Crystals that contain tungsten: identification of a crystal with a target Drude plasma energy

To identify a crystal with a Drude plasma energy of 7.653 eV (tolerance 0.200 eV) among 11 crystals that contain tungsten, candidates were calculated sequentially with PBEsol in VASP.

Values of volume per atom for each candidate, from earlier calculations, are listed below.

```
candidate	structure	volume per atom (Å³)
W2Mo	P-3m1	15.606
AlCoIrW	P4mm	13.046
Ti3W	P4/mmm	16.148
TaW	P2_1/m	16.530
AlIr2W	P4/mmm	14.063
NbWMo2	Cmmm	15.898
WMo2	P4/mmm	15.474
VWN	R3m	11.131
WSi	WC type	14.685
HfWC	P3m1	13.775
ZrWC	P3m1	14.132
```

Among crystals that contain tungsten, a larger volume per atom has mostly been found together with a higher Drude plasma energy in earlier results. This trend is used to select candidates.

For HfWC, the first candidate, the calculated Drude plasma energy is 1.586 eV. Below target. Next is Ti3W, with a larger volume per atom (16.148 Å³). Result: 5.823 eV. Too low. Moving to a larger volume per atom, the next run is TaW (volume per atom 16.530 Å³), with a result of 7.542 eV. With this result the target of 7.653 eV is met. This is the crystal sought.